## The density of crystals that contain oxygen and a search for a chosen value

This search asks which of 12 crystals that contain oxygen reaches a density of 5.3 g/cm³, within 0.3 g/cm³. We use r2SCAN in VASP and calculate one candidate at a time.

Here are the candidates with their mean atomic mass, which is known in advance.

\begin{tabular}{lrr}
\hline
candidate & structure & mean atomic mass (u) \\
\hline
Sr2NiMoO6 & I4/m & 43 \\
SiO2 & fluorite & 20 \\
SnSiO4 & R-3m & 35 \\
CaHfAl2O6 & I-42m & 37 \\
LaInO3 & Pnma & 60 \\
AgGeBO4 & I-4 & 36 \\
BaSr2Nb3O9 & P4/mmm & 49 \\
CaGe2O5 & P-1 & 33 \\
SiGeO4 & P312 & 27 \\
TaNb2CO2 & Cm & 68 \\
Zn2SnO4 & Cmmm & 45 \\
Hf3WO8 & P-4m2 & 71 \\
\hline
\end{tabular}

To choose among the candidates, we relied on a trend seen in earlier results for crystals that contain oxygen: a higher mean atomic mass mostly goes with a higher density. The first candidate is Sr2NiMoO6, and its density comes out as 5.8 g/cm³. That lies above the target, so we move to CaHfAl2O6, which has a lower mean atomic mass of 37 u. The calculation gives 6.3 g/cm³. With CaHfAl2O6, the value went the wrong way, contrary to what the rule of thumb suggests. Evidently the mean atomic mass alone does not decide the outcome. We carry on. We need to bring the value down, so the next crystal should have a lower mean atomic mass. We pick CaGe2O5 (33 u) and get 4.8 g/cm³. If the result changes linearly with the mean atomic mass through the last two points, the target lies at about 34 u. We therefore take SnSiO4, whose mean atomic mass of 35 u is the closest left, and get 2.6 g/cm³. The result for SnSiO4 moved away from the target, against the rule of thumb. So the mean atomic mass is not all that counts, and we continue the search. Since we are below the target, we look for a higher mean atomic mass. For AgGeBO4 it is 36 u, and the result is 5.1 g/cm³. With this result the crystal meets the requirement, and the search stops.